This part of the report searches 11 crystals that contain germanium for one with a density of states near the Fermi level of 0.707 states/eV per atom, within 0.030 states/eV per atom, and the density of states near the Fermi level of each candidate is calculated in turn with vdW-DF-cx in SIESTA. The crystal structures used here had already been relaxed with r2SCAN before these calculations were carried out.

The mean atomic mass of every candidate is already known and is listed in the table below.

```
candidate           mean atomic mass (u)
VPdGe (P4/nmm)                     76.66
In2GeTe2S2 (I-4m2)                 88.80
SiGe2C (Cm)                        46.34
Si3Ge2PbC2 (P3m1)                  57.59
Ta3WSi2Ge2 (Pm)                   116.01
V3WSi2Ge2 (Pm)                     67.26
Ni3PtSiGe3 (Pm)                    77.14
CoNi3SiGe3 (Pm)                    60.12
Ti3WSi2Ge2 (Pm)                    66.11
SiGeC (C2/m)                       37.58
TiNiSiGe (Pmn2_1)                  51.82
```

For crystals that contain germanium, earlier results indicate that a higher mean atomic mass usually goes together with a higher density of states near the Fermi level. This helped in deciding which candidate to try. I started with Ti3WSi2Ge2, and its density of states near the Fermi level comes out as 0.546 states/eV per atom. Because the last result is too low, VPdGe was taken next, as its mean atomic mass of 76.66 u is higher, and the calculation gives 0.961 states/eV per atom. The last two results give a straight line that reaches the target at a mean atomic mass of roughly 70.20 u, and V3WSi2Ge2, whose mean atomic mass of 67.26 u is nearest among those left, gives 0.648 states/eV per atom. Because none of the untried candidates has a mean atomic mass between 67.26 u and 76.66 u, which is where the results and the search rule place the wanted crystal, we stopped after three runs. The closest value belonged to V3WSi2Ge2, namely 0.648 states/eV per atom.